Searching crystals that contain cobalt for a chosen mean nearest-neighbour distance

We search among 11 crystals that contain cobalt for one with a mean nearest-neighbour distance of 2.395 Å. A difference of 0.020 Å is allowed. Each candidate is calculated in turn with PBEsol in VASP.

The table gives the known mean atomic mass of each candidate.

```
candidate           mean atomic mass (u)
Co2Cu3Ag (Pm)                       69.4
Fe2CoNi2 (R3m)                      57.6
CoTe2 (CdI2 type)                  104.7
VCo2Ir2Ge (P-6m2)                  104.3
CoPb (CsCl type)                   133.1
TiTaCoRu (Pmmm)                     97.2
BaZrCo2O6 (P4/mmm)                  44.2
Fe7Co5Ni2 (P2/m)                    57.4
Ti2CoPtSi4 (Pm)                     57.8
HfCoSi4 (Amm2)                      58.3
Na2CoNiO4 (C2/m)                    28.5
```

Among crystals that contain cobalt, a higher mean atomic mass mostly goes with a larger mean nearest-neighbour distance. Earlier results show this. It guides our choice. We begin with BaZrCo2O6 and obtain 2.006 Å. This is too low. So we pick a crystal with a higher mean atomic mass: VCo2Ir2Ge, with 104.3 u. It gives 2.427 Å. Linear estimate puts the mean atomic mass at about 99.7 u, so TiTaCoRu (97.2 u) is next. It gives 2.630 Å. Against the rule of thumb, TiTaCoRu takes us away from the target. The mean atomic mass is not the only factor. The search continues. Since the value is too high, a crystal with a lower mean atomic mass is chosen next. This is Co2Cu3Ag, with 69.4 u, and it gives 2.499 Å. A linear estimate through the two most recent results gives a mean atomic mass of about 47.3 u. Of the candidates still available, Fe7Co5Ni2 lies nearest at 57.4 u, and its result is 2.407 Å. The result is close enough to 2.395 Å, and the search stops here.